This brief records a search for the biaxial strain in the (0001) plane that brings the mean nearest-neighbour distance of Cd4HgTe5 (R3m) to 2.794 Å, to within 0.001 Å, using PBEsol as implemented in VASP 6.6.1. Results can be obtained at -1.6, -0.8, 0, +0.8 and +1.6 %. Intermediate or additional settings are not available.

A first calculation is made at -0.8 %, with the result 2.804 Å.

At this stage the result is too high. It is known that stretching a crystal usually moves its atoms apart. The search therefore moves to -1.6 %, where the value is 2.794 Å.

With this result inside the tolerance, the search stops.